**Screening crystals that contain gallium by Debye temperature**

We want a crystal with a Debye temperature of 701.3 K, within 20.0 K, from a list of 13 crystals that contain gallium. Method: MACE-MPA-0, program: MACE, one candidate per run.

The mean atomic mass of each candidate is already known:

<table>
<tr><th>candidate</th><th>mean atomic mass (u)</th></tr>
<tr><td>GaCuSn2O6 (R3)</td><td>46.7</td></tr>
<tr><td>LiMgGa2 (P2/m)</td><td>42.7</td></tr>
<tr><td>GaP (NiAs type)</td><td>50.3</td></tr>
<tr><td>Ba2GaOsO6 (Fm-3m)</td><td>63.1</td></tr>
<tr><td>Al3Ga2InN6 (P31m)</td><td>34.9</td></tr>
<tr><td>Ga3InSbP3 (R3m)</td><td>67.3</td></tr>
<tr><td>Ga3In5Pd4 (P-43m)</td><td>100.7</td></tr>
<tr><td>GaInBiP (P3m1)</td><td>106.1</td></tr>
<tr><td>Al4Ga2As5P (P3m1)</td><td>54.4</td></tr>
<tr><td>GaB5Sb3As3 (Cm)</td><td>59.5</td></tr>
<tr><td>Ga3CuP2Se2 (P-4m2)</td><td>61.6</td></tr>
<tr><td>Sc2AlGa2N5 (R-3m)</td><td>32.6</td></tr>
<tr><td>GaAlN2 (P3m1)</td><td>31.2</td></tr>
</table>

The choice is guided by earlier results for crystals that contain gallium, where a higher mean atomic mass mostly came with a lower Debye temperature.

1. The first run is Ba2GaOsO6, giving 398.9 K.
2. Too low, so we chose GaAlN2, with a lower mean atomic mass of 31.2 u. It gives 704.9 K.

That matches 701.3 K within the tolerance, so this is our crystal.